Goal: which of 11 films with (110) faces that contain copper has a work function of 4.59 eV, within 0.03 eV? Work function calculated one candidate at a time, with PBEsol in Quantum ESPRESSO.

Mean nearest-neighbour distance of the candidates, from earlier calculations:

| candidate | crystal structure | film | mean nearest-neighbour distance (Å) |
|---|---|---|---|
| Al5Ga2Cu7(110) | – | 14 Å, Ga at the surface | 2.545 |
| Nb2CuRh(110) | – | 8 Å, Cu at the surface | 2.641 |
| HfTiCuRu(110) | P4mm | 6.6 Å | 2.585 |
| TiCu2AgW(110) | I4mm | 5.7 Å | 2.597 |
| AlCoCuW(110) | P4mm | 5.9 Å | 2.424 |
| Ta2AlCu(110) | Pmmm | 4.6 Å | 2.653 |
| ZnNi2Cu(110) | Heusler | 4.0 Å | 2.407 |
| CrFeNiCu(110) | P4mm | 6.9 Å | 2.371 |
| AlGa2Cu2Si(110) | – | 8 Å, Si at the surface | 2.456 |
| NiCuSe2S2(110) | P2/m | 5.8 Å | 2.265 |
| NiCu(110) | P4/mmm | 5.3 Å | 2.432 |

We pick using a trend seen before in films with (110) faces that contain copper. Those with a larger mean nearest-neighbour distance mostly have a smaller work function. The trend is not assumed beyond films with (110) faces that contain copper.

Started with AlCoCuW(110). Got 4.67 eV. Too high. Next comes AlGa2Cu2Si(110), whose mean nearest-neighbour distance is larger at 2.456 Å. Its result is 4.74 eV. AlGa2Cu2Si(110) does not follow the rule. Other factors besides mean nearest-neighbour distance matter. Going on. Over target, so larger mean nearest-neighbour distance next. Candidate Al5Ga2Cu7(110), mean nearest-neighbour distance 2.545 Å. Result: 4.59 eV. This is the one. We stop here.